# Setting the lattice parameter c of CdGeP2 (R3m) through the share of P replaced by As

Which share of P replaced by As brings the lattice parameter c of CdGeP2 (R3m) to 7.0472 Å within 0.0100 Å? PET-OMAD-S runs in UPET 0.3.1 decide it. Choice of setting is restricted to 0, 37.5, 50, 87.5 and 100 %.

Beginning at 0 %: 6.9367 Å. Value too low at the extreme setting of the first run. That leaves settings on one side only. Next: 50 %, giving 7.0522 Å.

This is within tolerance, and the search ends after two runs. Interpolated between the runs, the setting for exactly 7.0472 Å is about 47.8 %.